## Searching among sheets that contain sulfur for a crystal with a target electron affinity

Which of 9 sheets that contain sulfur has an electron affinity of 3.97 eV, within 0.03 eV? The electron affinity is calculated for one candidate at a time with PBE+D4 in CP2K 2026.2.

The table below summarises the band gap for each candidate, taken from earlier calculations.

```
candidate	form	band gap (eV)
GaS	2 layers	2.0
AlHSO	single layer	4.1
In2S3	single layer	1.7
Bi2As2Te2SeS3	single layer	0.5
GaInSeS	single layer	1.3
InS	single layer	1.8
Bi4Te2Se3S	single layer	0.8
Bi2S3	single layer	1.5
Al2SeS	single layer	2.0
```

Earlier results for sheets that contain sulfur show that those with a larger band gap mostly have a smaller electron affinity. This guides the choice of the next candidate.

We start with AlHSO. Its electron affinity comes out as 1.45 eV.

The value is too low, so the search turns to a smaller band gap: Bi2S3, at 1.5 eV, gives 4.57 eV.

Since the value is too high, the next crystal should have a larger band gap. The choice is GaS, at 2.0 eV, and it yields 3.96 eV.

That is within the tolerance, so this is the crystal the search was meant to find.